The pressure of ScAs (zinc blende) is to be brought to -1.2 GPa, within 0.1 GPa, by adjusting the isotropic strain. Each run is a PBEsol calculation in the unnamed code. Only the settings -4.18, +0.48, +0.68 and +3.35 % may be used for the runs.

A first run at +3.35 % gives -4.8 GPa. Given that compressing the lattice raises the pressure, a value that is too low points towards +0.48 %. The run at that setting gives -0.8 GPa.

A linear estimate from the last two results places the target near +0.77 %. The closest setting that can be used is +0.68 %, which yields -1.1 GPa. That result lies within the tolerance, and the search is complete.